The biaxial strain in the (0001) plane at which the band gap of GaAlN2 (P3m1) attains 2.669 eV, to within 0.020 eV, is to be determined. For this purpose, calculations are carried out with optB88-vdW using CP2K 2026.2. The settings open to calculation are restricted to -2.4, -1.2, 0, +1.2 and +2.4 %.

The starting point is +2.4 %, for which 2.404 eV is found. A value that is too low was obtained in the first run, which used the end point of the range of settings. The remaining settings all lie on one side of it, and +1.2 % is taken next. It gives 2.577 eV. A linear estimate from the last two runs places the target at about +0.6 %. The run is therefore made at 0 %, the nearest available setting, and yields 2.662 eV. With this result the target of 2.669 eV is reached within the tolerance, and the search is ended.